This record follows a search for the share of In replaced by Al that brings the mean nearest-neighbour distance of GaIn3N4 (Pm) to 1.95 Å, within 0.01 Å. All runs used LDA in CP2K 2026.2. Calculations are available only at the following settings: 0, 33.3, 66.7 and 100 %.

The search begins with a run at 66.7 %. The result is 1.91 Å. This value is too low. With only one run we cannot tell in which direction to move, so we try 100 % next and get 1.88 Å.

The last two runs, joined by a straight line, point to about 22 %. The nearest available setting is 33.3 %. It gives 1.95 Å. The result lies within the tolerance, and no further runs are needed.